We want the biaxial strain in its plane that brings the minimum direct gap of InTe (single layer) to 1.542 eV, with a tolerance of 0.020 eV. To find it, we run calculations with PBEsol in GPAW at several settings. Only the settings 0, +0.5, +1 and +2 % are open to us, so we work with these.

As a starting point we take 0 %, which gives 1.729 eV. We began at one end of the range and got a value above the target. The search can only continue in one direction now. Trying +0.5 % gives 1.631 eV. A straight line through the last two runs reaches the target at about +0.95 %. The nearest available setting is +1 %, and it gives 1.535 eV. That is close enough to the target of 1.542 eV, and we can stop.